**Selection from crystals with the cubic perovskite structure by maximum zone-centre phonon frequency without LO shift**

Which of 8 crystals with the cubic perovskite structure has a maximum zone-centre phonon frequency without LO shift of 168.07 cm⁻¹, within 8.00 cm⁻¹, is examined here with MACE-MPA-0 in MACE, the maximum zone-centre phonon frequency without LO shift being calculated for one candidate at a time.

As a starting point, the bulk modulus of each candidate, as determined in earlier calculations, is shown below.

| candidate | bulk modulus (GPa) |
|---|---|
| TaPbO3 | 180.66 |
| MgTaO3 | 206.48 |
| YAlO3 | 191.16 |
| NiHgF3 | 106.39 |
| PbZrO3 | 160.39 |
| SrGeS3 | 56.00 |
| BaTaO3 | 162.44 |
| HfSnO3 | 165.25 |

Among crystals with the cubic perovskite structure, a higher bulk modulus has been found in earlier results to go mostly with a higher maximum zone-centre phonon frequency without LO shift, and the selection was guided accordingly.

The first candidate is MgTaO3, for which a maximum zone-centre phonon frequency without LO shift of 605.42 cm⁻¹ is obtained. The value is too high, and SrGeS3, having a lower bulk modulus of 56.00 GPa, is therefore examined. It gives 163.35 cm⁻¹. This crystal meets the target within the tolerance and is thus the one being looked for.